**Screening crystals of three elements for a target elastic constant C12**

The search covers 9 crystals of three elements and looks for an elastic constant C12 of 24.9 GPa within 0.9 GPa. Each candidate is calculated in turn with HSE06+D3 in VASP 6.6.1.

The following mean nearest-neighbour distances come from earlier calculations on the candidates.

\begin{tabular}{lrr}
\hline
candidate & structure & mean nearest-neighbour distance (Å) \\
\hline
SeCO & R3m & 1.34 \\
ScSiSe3 & P-31m & 2.36 \\
ScSiS3 & P-31m & 2.23 \\
CSO & R3m & 1.29 \\
Al2TeSe & P3m1 & 2.54 \\
TeCO & R3m & 1.41 \\
Ga2TeSe & P3m1 & 2.51 \\
Zr2SeS3 & P-3m1 & 2.58 \\
ScSiTe3 & P-31m & 2.55 \\
\hline
\end{tabular}

Within crystals of three elements, candidates with a larger mean nearest-neighbour distance have mostly shown a higher elastic constant C12 in earlier results, which directs the selection. First, CSO is calculated. Its elastic constant C12 is 3.5 GPa. Too low. A candidate with a larger mean nearest-neighbour distance is next, Ga2TeSe (2.51 Å), which gives 20.4 GPa. Since the value is too low, the next candidate is ScSiTe3, whose mean nearest-neighbour distance is larger (2.55 Å). Result: 16.1 GPa. ScSiTe3 runs against the heuristic: its result lies further from the target. Other factors than mean nearest-neighbour distance matter, so the search continues. Next, with a larger mean nearest-neighbour distance: Zr2SeS3 (2.58 Å), giving 24.9 GPa. With this crystal the target 24.9 GPa is met, and the search ends after four runs.